Among 9 crystals that contain tin, a crystal with a Debye temperature of 309 K, within 10 K, is sought. Candidates are calculated one after another with GFN1-xTB, using tblite 0.8.0. Values of the volume per atom from earlier calculations are available for all candidates and are collected below.

```
candidate  structure  volume per atom (Å³)
Si6GeSn5        P3m1                  26.5
Si5Sn3          C2/c                  25.5
Si5SnC2         Amm2                  16.5
Si3Sn5          P3m1                  29.1
Si7SnC8         P3m1                  11.5
Si2GeSn         P31m                  24.8
Si9Sn            I-4                  22.7
SiSn           P-6m2                  27.4
Si5GeSnC3         Cm                  15.6
```

Earlier results for crystals that contain tin show that those with a larger volume per atom mostly have a lower Debye temperature. This guides the choice of candidates.

The first candidate is Si6GeSn5, with a calculated Debye temperature of 236 K. The result lies below the target. Moving to a smaller volume per atom, the next candidate is Si2GeSn (24.8 Å³), which gives 318 K. This satisfies the tolerance, so the crystal is the one sought. The search required two runs in total.